At which strain along [001] under uniaxial stress does GaInTeSe (P2/m) have a density of 6.298 g/cm³? Tolerance 0.005 g/cm³. Runs use PET-MAD-S 1.6 in UPET. Settings are limited to -1.6, -0.8, 0, +0.8 and +1.6 %. Other values cannot be run.

Started at 0 %. Result: 6.351 g/cm³. Value too high at this point. Stretching a crystal usually lowers its density, so we try +0.8 % next. The run gives 6.325 g/cm³. By a straight line through the last two points, the target lies at about +1.63 %. The run at +1.6 %, the closest setting available, gives 6.301 g/cm³. This meets the target of 6.298 g/cm³. Done after three runs.